## Tuning of the density of Zr2CN (P4/mmm) by biaxial strain in the (001) plane

The biaxial strain in the (001) plane at which the density of Zr2CN (P4/mmm) reaches 6.983 g/cm³ within 0.030 g/cm³ is sought. It is determined by PBE calculations with VASP. Runs are restricted to -2.4, -1.2, 0, +1.2 and +2.4 %, and no other settings can be used.

A first run is made at 0 %, giving 6.870 g/cm³. It is known that stretching a crystal usually lowers its density. With the current value too low, -2.4 % was therefore chosen next, and 7.136 g/cm³ was obtained. Linear estimation from the last two runs gives about -1.0 %. The run is made at -1.2 %, the closest available, with the result 7.001 g/cm³. With this, 6.983 g/cm³ is matched within the tolerance after three runs, and the search is closed.